The task is to find the strain along [100] under uniaxial stress at which HfTi3CN (Amm2) has a volume per atom of 13.138 Å³, to within 0.010 Å³. Calculations with PBEsol, performed in VASP 6.6.1, provide the answer. Only the settings -3, -2, -1 and 0 % can be used in the calculations.

A first calculation is made at 0 %. The result is 13.209 Å³. The value obtained so far is too high. Since stretching a crystal usually gives it more volume, the next run uses -1 %, which gives 13.136 Å³.

This result lies within the tolerance of the target, and the search ends here. An interpolation between the runs places the exact value of 13.138 Å³ at about -0.97 %.